## Finding the pressure that gives Pt3Sn (Cu3Au type) a target minimum optical phonon frequency

Which pressure brings the minimum optical phonon frequency of Pt3Sn (Cu3Au type) to 94.1 cm⁻¹, within 0.5 cm⁻¹? The answer is sought with PBE in CP2K 2026.2. Calculations are available only at the following settings: 0, 2.5, 5 and 7.5 GPa.

The search begins at 0 GPa, with a result of 83.5 cm⁻¹. The opening run took the outermost setting and fell short of the target. This leaves a single direction open. Moving to 2.5 GPa gives 87.4 cm⁻¹. The linear estimate from the last two runs is about 6.8 GPa. We take 7.5 GPa, the nearest setting available, and obtain 94.1 cm⁻¹. The search is complete, since the result now meets the target of 94.1 cm⁻¹ within the tolerance. It used three runs.